# Biaxial strain in the (0001) plane required for a target band gap in C (P6_3/mmc)

At which biaxial strain in the (0001) plane does the band gap of C (P6_3/mmc) come to 4.142 eV, within 0.020 eV? Calculations with HSE06@PBE in GPAW answer this. All calculations used structures that had been relaxed beforehand with PBEsol. Only the settings -2, -1, 0, +1 and +2 % can be used for the calculations.

A first run at 0 % gives 4.341 eV. That is above the target, but one point does not tell which way to go. A run at -2 % gives 4.131 eV. The value falls within the tolerance of the target, which completes the search in two runs. If one interpolates between the runs, the 4.142 eV mark would be hit at roughly -1.90 %.